The question is at which strain along [11-20] under uniaxial stress the mean nearest-neighbour distance of HfSe2 (CdI2 type) reaches 2.6648 Å, within 0.0007 Å. Calculations with rev-vdW-DF2 in VASP 6.6.1 answer it. Runs are possible only at the following settings: -2.4, -1.6, -0.8 and 0 %.

Run 1: 0 %. Result: 2.6742 Å.

The last result was too high. It follows from physics that stretching a crystal usually moves its atoms apart. The search accordingly proceeds to -1.6 %. The run gives 2.6652 Å. The target of 2.6648 Å is met within the tolerance. The search stops here.